The question addressed here is what pressure gives YAlO3 (R-3) a lattice parameter c of 14.240 Å, to within 0.010 Å. Each step is a calculation with PBEsol, carried out in VASP. The available settings are limited to 0, 2, 4 and 8 GPa.

Starting at 0 GPa, the value obtained is 14.304 Å.

The current value is too high, and pressure usually shortens the lattice parameters. The search therefore continued with 2 GPa, which produced 14.240 Å.

This is within the tolerance of the target, so the search ends here.